## Which shear strain between [100] and [010] brings LuAlO3 (Imma) to the wanted band gap?

At which shear strain between [100] and [010] does the band gap of LuAlO3 (Imma) come to 4.532 eV, within 0.004 eV? We run PBEsol calculations in CP2K 2026.2 to find out. We restrict the search to 0, +1.5, +3 and +4.5 %, since the setup allows runs at these settings only.

We start at 0 % and get 4.450 eV.

At the outermost setting the first run gives a value that is too low. The remaining candidates all lie on one side, and the next run, with +1.5 %, gives 4.457 eV.

The last step goes the right way but not far enough, so we continue to +3 %. It gives 4.482 eV.

We keep the direction and extend the step to +4.5 %. The result is 4.530 eV.

The value is close enough to 4.532 eV, so no further runs follow.